Looking for a crystal with a chosen minimum optical phonon frequency among crystals of space group I-4m2

Among 11 crystals of space group I-4m2, I searched for the one whose minimum optical phonon frequency is 90.1 cm⁻¹, with a tolerance of 4.0 cm⁻¹. I calculated the minimum optical phonon frequency for each candidate in turn using PET-OMAD-S in UPET.

From earlier calculations, I already knew the volume per atom of each candidate. These values are listed here:

<table>
<tr><th>candidate</th><th>volume per atom (Å³)</th></tr>
<tr><td>Al2GaAsP2</td><td>21.1</td></tr>
<tr><td>GaIn2P3</td><td>23.6</td></tr>
<tr><td>Cd4HgSeS4</td><td>25.5</td></tr>
<tr><td>NbNiRuSi2</td><td>13.7</td></tr>
<tr><td>Hg5TeSe4</td><td>30.0</td></tr>
<tr><td>TiAlN</td><td>11.6</td></tr>
<tr><td>Al2GaAsN2</td><td>14.1</td></tr>
<tr><td>SrZnPdSi2</td><td>18.0</td></tr>
<tr><td>BaMgGa3</td><td>23.1</td></tr>
<tr><td>MgCd4SeS4</td><td>24.9</td></tr>
<tr><td>Mg2HgTe2Se</td><td>31.2</td></tr>
</table>

My choice was guided by a trend in earlier results for crystals of space group I-4m2: those with a larger volume per atom mostly have a lower minimum optical phonon frequency. The search started with Mg2HgTe2Se, whose minimum optical phonon frequency turned out to be 22.5 cm⁻¹. To bring the result up, I went to GaIn2P3, which has a smaller volume per atom (23.6 Å³). Its result was 63.0 cm⁻¹. The straight line through the two most recent results meets the target at a volume per atom of about 18.5 Å³. The nearest candidate still left was SrZnPdSi2 (18.0 Å³), which gave 92.4 cm⁻¹. This crystal is the one I was looking for, so the search ended there.